The aim is to find the share of Ni replaced by Pt at which the lattice parameter a of Ni2SiGe (P2_1/m) reaches 5.33 Å, within 0.03 Å. This is determined by calculations with optB88-vdW in SIESTA. Runs can be performed at 0, 25, 50, 75 and 100 %, and at no other setting.

At 100 %, the first run yields 5.83 Å. The first run used the extreme setting at one end of the available range, and its value was already too high. Only settings on one side of it could therefore bring the value down, and the next run used 50 %, which gave 5.55 Å. Linear estimation from the last two runs places the target near 11 %. The closest available setting, 0 %, gives 5.33 Å. This is within the tolerance, and the search was stopped after three runs.